In this example we search 12 crystals that contain lead for a volume per atom of 27.21 Å³, allowing 0.80 Å³, and we calculate the volume per atom of one candidate at a time with PBEsol in GPAW. For each candidate the mean atomic mass is already known, as the following table shows.

| candidate | structure | mean atomic mass (u) |
|---|---|---|
| CoPb | CsCl type | 133 |
| SnPbTeS | P2_1/m | 121 |
| HfAl2PbO6 | R32 | 54 |
| SnPb2TeSe2 | Immm | 136 |
| HfPbO3 | cubic perovskite | 87 |
| Pb8TeSe7 | C2/m | 146 |
| Si5Ge4Pb3C4 | Pm | 69 |
| TaSiGe4Pb2 | P-42m | 114 |
| PbSb2Te4 | I-4m2 | 137 |
| MgPb | NiAs type | 116 |
| CsPbIBr2 | P4/mmm | 125 |
| Ba2HfPbO6 | P4/mmm | 76 |

For crystals that contain lead, earlier results suggest that the mean atomic mass and the volume per atom tend to rise together: a higher mean atomic mass mostly comes with a larger volume per atom. This helps us choose among the candidates. Our first choice is Ba2HfPbO6, for which we obtain 15.00 Å³. Since the value is too low, the search turns to a higher mean atomic mass, choosing TaSiGe4Pb2 (114 u). It gives 26.82 Å³. That falls within the tolerance, so the search ends here with this crystal after two runs.